Matching a target transverse speed of sound within crystals that contain arsenic

The aim is to find which of 11 crystals that contain arsenic has a transverse speed of sound of 2.37 km/s within 0.06 km/s. Calculations with r2SCAN+D4 in the unnamed plane-wave code treat the candidates one after the other. Earlier calculations provide the volume per atom of each candidate, listed in the following table.

```
candidate           volume per atom (Å³)
GaInAs2 (P-4m2)                    25.23
AlIn3BiAs3 (Amm2)                  28.97
CaMg2As2 (P-3m1)                   23.06
GaAs (zinc blende)                 22.47
GaIn3BiAs3 (Amm2)                  29.07
In3AsP2 (I-4m2)                    26.38
Ga4AsP3 (Amm2)                     20.60
AlAs (zinc blende)                 22.66
InAs (zinc blende)                 28.19
BAs (zinc blende)                  13.54
Ga3InAs4 (P-43m)                   23.84
```

The choice of candidates follows a trend seen in earlier results for crystals that contain arsenic. In these, a larger volume per atom usually comes with a lower transverse speed of sound.

Our first calculation, for CaMg2As2, gives 3.48 km/s.

The value exceeds the target. We therefore choose AlIn3BiAs3, whose volume per atom is larger at 28.97 Å³, and obtain 2.10 km/s.

A straight line through the last two results puts the target at a volume per atom of about 27.81 Å³. Of the remaining candidates, InAs comes closest (28.19 Å³) and gives 2.28 km/s.

The result lies below the target, which points to In3AsP2 with its smaller volume per atom of 26.38 Å³. It yields 2.54 km/s.

The search ends here without a match. Taken together with the rule that guides the search, the results so far place the wanted crystal at a volume per atom between 26.38 Å³ and 28.19 Å³, yet none of the untried candidates lies in that range. The closest result is that of InAs, with 2.28 km/s.